# Selecting a crystal by elastic constant C33 among crystals that contain tin

Which of 12 crystals that contain tin has an elastic constant C33 of 154 GPa, within 10 GPa? The elastic constant C33 is calculated with PET-OMAD-S in UPET, one candidate at a time.

The table below lists the mean nearest-neighbour distance of each candidate, taken from earlier calculations.

```
candidate   structure  mean nearest-neighbour distance (Å)
PbSnS2           R-3m                                2.892
Si3GeSnC3         R3m                                1.982
Si2GeSn         P-4m2                                2.466
TaGeSnC          P3m1                                2.218
Sc2CuSnN4       P-6m2                                2.059
CaHfAu2Sn4     P4/mmm                                3.060
SrAlSnH          P3m1                                2.189
MgSnN2           P3m1                                2.049
In3Au2Sn          R3m                                2.830
SnPb4Te4Se        R3m                                3.150
Si7SnC8          P3m1                                1.899
GeSn         wurtzite                                2.642
```

Among crystals that contain tin, a larger mean nearest-neighbour distance has mostly gone with a lower elastic constant C33 in earlier results. The search uses this as a guide.

1. The search begins with In3Au2Sn, which gives 84 GPa.
2. Too low. Next comes Si2GeSn, whose mean nearest-neighbour distance is smaller at 2.466 Å, and it gives 99 GPa.
3. SrAlSnH follows, as its mean nearest-neighbour distance of 2.189 Å is smaller and the last result was too low. The result is 45 GPa.
4. The result for SrAlSnH moved away from the target, against the rule of thumb, so mean nearest-neighbour distance is not all that counts. The search goes on. Since the result is too low, Si7SnC8 is chosen for its smaller mean nearest-neighbour distance (1.899 Å). It gives 493 GPa.
5. The last two results, joined by a straight line, suggest a mean nearest-neighbour distance near 2.118 Å. Next is Sc2CuSnN4 (2.059 Å), the closest remaining, with 155 GPa.

That value lies within the tolerance, and the search among crystals ends here after five runs.